The aim here is to find the strain along [111] under uniaxial stress at which CsMgF3 (cubic perovskite) attains a uniaxial stress of 1.7 GPa, to within 0.3 GPa. The answer comes from calculations with PBE, run in SIESTA 5.4.2. Within this study, a crystal can be computed at -3, -1.5, +1.5 and +3 % only.

The first run, at +3 %, gives 3.2 GPa. It is well established that more stretching needs more tensile stress. As the current result was too high, the setting -1.5 % was the sensible next choice, and it returned -1.7 GPa. A straight line through the last two runs reaches the target at about +1.6 %. The nearest available setting is +1.5 %, which gives 1.6 GPa. This satisfies the requirement. The setting +1.5 % gives 1.6 GPa, close enough to 1.7 GPa, after three runs.